We look for the pressure at which Ga2S3 (Imm2) has a maximum zone-centre phonon frequency without LO shift of 405.0 cm⁻¹, within 1.0 cm⁻¹. The runs use LDA in VASP. We can only run the calculations at 0, 2, 4 and 6 GPa.

The first run, at 4 GPa, gives 411.3 cm⁻¹. That is too high. We need a second point to see the trend and choose 6 GPa. The result is 417.5 cm⁻¹. From the last two runs, a straight line hits the target at roughly 2.0 GPa. At 2 GPa, the closest setting, the result is 404.9 cm⁻¹. That is close enough to 405.0 cm⁻¹. The search stops after three runs.